### Screening films with (111) faces for a chosen value of the work function

The question here is which of 16 films with (111) faces has a work function of 5.2 eV, within 0.1 eV. The work function is calculated for one candidate at a time with PBE in VASP 6.6.1. The table below lists the mean nearest-neighbour distance of each candidate, taken from earlier calculations.

| candidate | crystal structure | film | mean nearest-neighbour distance (Å) |
|---|---|---|---|
| CdAu3(111) | Cu3Au type | 9.7 Å | 2.9534 |
| Rh(111) | fcc | 15.3 Å | 2.6793 |
| Ti2Ni(111) | – | 10 Å, Ti at the surface | 2.5104 |
| Ti(111) | – | 14 Å, Ti at the surface | 2.8160 |
| LuGa3(111) | – | 10 Å, Ga at the surface | 2.9104 |
| Sn(111) | fcc | 8.4 Å | 3.2085 |
| Fe2Ni3Pd3(111) | – | 8 Å, Pd at the surface | 2.4773 |
| Ru(111) | – | 11 Å, Ru at the surface | 2.6153 |
| Ni3As4P2(111) | – | 10 Å, P at the surface | 2.4884 |
| ScPt3(111) | Cu3Au type | 6.9 Å | 2.7972 |
| Al3In2(111) | – | 12 Å, In at the surface | 2.8582 |
| NiAg3(111) | Cu3Au type | 9.2 Å | 2.7470 |
| Sr6CaLa(111) | – | 14 Å, La at the surface | 4.0048 |
| LiPd3(111) | Cu3Au type | 9.0 Å | 2.7152 |
| HfRh3(111) | Cu3Au type | 9.1 Å | 2.6987 |
| Sr2In7(111) | – | 10 Å, Sr at the surface | 3.2247 |

Among films with (111) faces, a larger mean nearest-neighbour distance has mostly gone with a smaller work function in earlier results, and the choice of candidates follows this.

1. With Al3In2(111) as the first candidate, the result is 3.6 eV.
2. Since the value is too low, a crystal with a smaller mean nearest-neighbour distance is chosen next. This is Fe2Ni3Pd3(111), with 2.4773 Å, and it gives 5.1 eV.

With this result inside the tolerance, the search among crystals ends after two runs.